# Finding the pressure that gives HC2 (P2_1/c) a chosen band gap

At which pressure does the band gap of HC2 (P2_1/c) reach 2.64 eV, within 0.01 eV? Calculations with TASK in VASP answer this. The structures were relaxed with a different method, r2SCAN+D3(BJ), before these calculations. The available settings are 0, 1, 2 and 3 GPa, and no others can be run.

A first run at 1 GPa gives 2.72 eV.
The value is too high. With only one run the direction is unknown, so the next run is at 0 GPa. It gives 2.86 eV.
A linear estimate from the last two runs points to about 1.6 GPa. The closest setting on offer is 2 GPa. It gives 2.64 eV.
This result is close enough to the target, so no further run is needed.